Screening crystals that contain phosphorus for a target band gap

Using mBJ in VASP, I calculate the band gap of 13 crystals that contain phosphorus one at a time until one reaches 1.805 eV within 0.040 eV. For the structures, I used the result of a relaxation with HSE06 done before these runs. The table below lists the mean atomic mass of each candidate, which is already known.

```
candidate          mean atomic mass (u)
B4AsP3 (Cm)                        26.4
BeGeP2 (I-42d)                     35.9
Al4InSb4P (I-4)                    74.1
Cd2Sn2AsP3 (C2)                    78.8
Cd2Ge2AsP3 (C2)                    67.2
Al3GaIn6P10 (C2)                   57.5
B2AsP (Cm)                         31.9
MgBe3Ge4P8 (C2)                    36.9
Zn3P2 (P4_2/nmc)                   51.6
Mg3BeGe4P8 (C2)                    38.8
BP (wurtzite)                      20.9
ZnBeGeSnP4 (Ama2)                  48.7
Na4P3C4N (Pmm2)                    20.6
```

Earlier results for crystals that contain phosphorus show that those with a higher mean atomic mass mostly have a smaller value of band gap. I use this to choose the next candidate.

The first candidate is BeGeP2, with a band gap of 1.657 eV. The result is below the target. Next is B2AsP, with a lower mean atomic mass of 31.9 u, which gives 1.733 eV. A linear estimate from the last two results gives a mean atomic mass of roughly 28.1 u. The closest remaining candidate is B4AsP3 (26.4 u), which yields 1.817 eV. That matches the target of 1.805 eV within the tolerance, and I stop after three runs.